### Tuning the volume per atom of InP (zinc blende) through the share of In replaced by Al

At what share of In replaced by Al does the volume per atom of InP (zinc blende) come to 24.1 Å³, within a tolerance of 0.2 Å³? This is settled by calculations at the PBEsol level in Quantum ESPRESSO 7.5. Calculations are, however, available only at 0, 25, 50, 75 and 100 %, so the answer must be drawn from these settings alone.

A first calculation at 0 % produces 25.3 Å³.

50 % is taken next, because the first run, made at the outermost setting, returned a value that was too high and so left only one direction open. The value at 50 % is 22.7 Å³.

Drawing a straight line through the two most recent results, one expects the target at roughly 23 %. At 25 %, the nearest available setting, the value is 24.0 Å³.

As this is within the tolerance of the target, the search is complete, having required three runs in all.